### A search among crystals of four elements for a chosen elastic constant C11

We search 14 crystals of four elements for a crystal whose elastic constant C11 is 101.3 GPa to within 10.0 GPa. Each candidate is calculated separately with SevenNet-l3i5, using SevenNet 0.13.0.

From earlier calculations we already know the formation energy of every candidate, as the following table shows.

| candidate | structure | formation energy (eV/atom) |
|---|---|---|
| TiTa2Nb5C4 | P3m1 | -0.55 |
| VCo2MoSi2 | P-4m2 | -0.36 |
| NaNb2CuO6 | R3 | -2.09 |
| KNaNb2O6 | R3 | -2.42 |
| K2Ge2CS | P3m1 | 0.04 |
| Ga4SbAs2P | R3m | -0.28 |
| Mg2ZnCdS4 | P4/mmm | -0.93 |
| TiTaNbSi3 | I4mm | -0.32 |
| ZrTi2Pb3O9 | P-3m1 | -2.32 |
| Ti2NbCN2 | P3m1 | -1.31 |
| Li4In2SnPb | R-3m | -0.30 |
| Sr2HfRuO6 | P4/mmm | -2.55 |
| LuNbSi2O8 | I-4m2 | -2.89 |
| SrHf2SnO6 | P4/mmm | -2.89 |

For crystals of four elements, earlier results suggest that the elastic constant C11 is mostly lower where the formation energy is higher. We use this as a guide.

We start with NaNb2CuO6, which gives 200.8 GPa. The result lies above the target, so we pick Mg2ZnCdS4, whose formation energy of -0.93 eV/atom is higher. Its result is 113.7 GPa. A linear estimate from the last two results places the target near a formation energy of -0.76 eV/atom. The nearest remaining candidate is TiTa2Nb5C4 (-0.55 eV/atom), which yields 313.4 GPa. Contrary to the rule of thumb, TiTa2Nb5C4 takes us away from the target. More than the formation energy is at play, so the search continues. Since the result is above the target, the next candidate should have a higher formation energy. We choose K2Ge2CS (0.04 eV/atom), which gives 82.5 GPa. From a straight line through the two most recent results, the target corresponds to a formation energy of about -0.01 eV/atom. The closest remaining crystal is Ga4SbAs2P (-0.28 eV/atom), with a result of 103.7 GPa. This matches the target of 101.3 GPa within the tolerance, so this crystal is the one we were looking for, found after five runs.